**Finding the biaxial strain in the (0001) plane that gives In4SbAs3 (P3m1) a wanted strain normal to the plane**

For In4SbAs3 (P3m1) I look for the biaxial strain in the (0001) plane that brings the strain normal to the plane to −0.886 % within 0.090 %. The runs are PBE calculations done in CP2K 2026.2. The available settings are limited to -1.6, -0.8, +0.8 and +1.6 %. No other settings can be run.

The first run, at −1.6 %, gives 0.856 %.

So far the result is too high. It is known that a crystal that is stretched in a plane usually gets thinner across it. This points me to +0.8 %, and that run gives −0.443 %.

The linear estimate through the last two points is +1.62 %. Taking the nearest available setting, +1.6 %, I obtain −0.863 %.

This is within the tolerance, so I stop here.